## Which strain along [001] under uniaxial stress gives ZrTiTe4 (P2/m) the wanted transverse strain

The transverse strain of ZrTiTe4 (P2/m) was to be brought to 0.212 %, within 0.040 %, by choosing the strain along [001] under uniaxial stress. Each run used rev-vdW-DF2 in VASP. Runs were possible only at -2, -1, +1 and +2 %.

A first calculation at -2 % returned 0.462 %.

The last value came out too high. As a crystal that is stretched in one direction usually shrinks across it, the appropriate side was clear, and -1 % produced 0.226 %. This was within the tolerance, and the search for 0.212 % ended after two runs.